# Matching a wanted minimum direct gap within a set of crystals of space group I4/mmm that contain oxygen

The task is to find a crystal with a minimum direct gap of 1.40 eV, within 0.08 eV. There are 12 crystals of space group I4/mmm that contain oxygen to choose from. We calculate them one by one with PBE in VASP. We already have the volume per atom for all candidates from earlier calculations. They are listed below.

```
candidate  volume per atom (Å³)
Sr3Zr2O7                 15.274
Sc2SeO2                  15.074
Sr3Ti2O7                 13.246
CsAgO                    28.508
Ca4As2O                  23.078
Mg3ZnO4                   9.744
Mg4ZnO5                   9.713
Zn2SiO4                   9.555
Sr3Hf2O7                 14.948
SnPb2O4                  15.715
Sr2TiO4                  13.947
Ba4CdO5                  20.804
```

Earlier results for crystals of space group I4/mmm that contain oxygen show a pattern. Those with a larger volume per atom mostly have a smaller minimum direct gap. We use this to choose the next candidate.

Our first choice is Mg4ZnO5. The calculated minimum direct gap is 3.40 eV. The result is too high. A crystal with a larger volume per atom should help. We choose Ca4As2O, at 23.078 Å³, and get 1.43 eV. This crystal meets the target of 1.40 eV. The search ends after two runs.